At what share of Se replaced by S does the mean nearest-neighbour distance of SnTeSe (single layer) come to 2.718 Å, within 0.005 Å? Calculations with PBE+D3(BJ) in CP2K answer this. The available settings are limited to 0, 25, 50, 75 and 100 %.

Our first try is at 50 %, which gives 2.754 Å.
Since the value is too high and one run shows no direction, we add a run at 75 %. It comes out at 2.738 Å.
The last step went the right way but not far enough, so we go on to 100 %. It gives 2.720 Å.
This lies within the tolerance around the target of 2.718 Å, and the search stops after three runs.